This part concerns SiC (P6_3mc). Using PBEsol calculations in VASP, I search for the biaxial strain in the (0001) plane at which its mean nearest-neighbour distance is 1.872 Å, give or take 0.001 Å. For this question I am limited to the settings -1, 0, +1 and +2 %, and I cannot place runs between them.

At 0 % I get 1.886 Å.

The value so far was too high. Since stretching a crystal usually moves its atoms apart, I moved to -1 %, on the side this points to, and obtained 1.872 Å. This result lies within the tolerance, and I ended the search at this point.